The ionisation energy across films that contain fluorine: finding a match to a target

Which of 10 films that contain fluorine has an ionisation energy of 5.010 eV, to within 0.100 eV? We calculate the ionisation energy with PBEsol in the unnamed code, one candidate at a time. From earlier calculations, the candidates have these values of band gap:

\begin{tabular}{lrrr}
\hline
candidate & crystal structure & film & band gap (eV) \\
\hline
Cs2SiF6(110) & Fm-3m & 6.3 Å & 6.5 \\
MgF2(110) & rutile & 9.8 Å & 5.9 \\
LiF(110) & rock salt & 15.6 Å & 6.2 \\
HfNF(110) & half-Heusler & 16.3 Å & 3.2 \\
Cs3AlF6(110) & Fm-3m & 9.8 Å & 5.1 \\
BaZnF4(010) & Cmc2\_1 & 7.3 Å & 4.6 \\
Si3SnF(100) & – & 13 Å, H-capped, F at the surface & 0.6 \\
KSrCO3F(11-20) & P-6m2 & 7.8 Å & 3.6 \\
Sr10Br2N5F3(001) & – & 13 Å, Br at the surface & 1.1 \\
Ca2SF2(11-20) & P-3m1 & 9.7 Å & 3.1 \\
\hline
\end{tabular}

We choose with a rule drawn from earlier results for films that contain fluorine: a larger band gap mostly means a higher ionisation energy.

We start with BaZnF4(010), whose ionisation energy comes out as 7.341 eV. To bring the value down, we pick Sr10Br2N5F3(001), whose band gap of 1.1 eV is smaller. This yields 3.822 eV. To bring the value up, we pick Ca2SF2(11-20), whose band gap of 3.1 eV is larger. This yields 4.635 eV. A linear estimate based on the last two results suggests a band gap of about 4.0 eV. We therefore calculate KSrCO3F(11-20), whose band gap of 3.6 eV is the nearest remaining, and find 5.467 eV. The linear estimate from the last two results places the target near a band gap of 3.3 eV. The closest remaining candidate is HfNF(110), at 3.2 eV, which yields 5.026 eV. The search is therefore over: this crystal meets the requirement.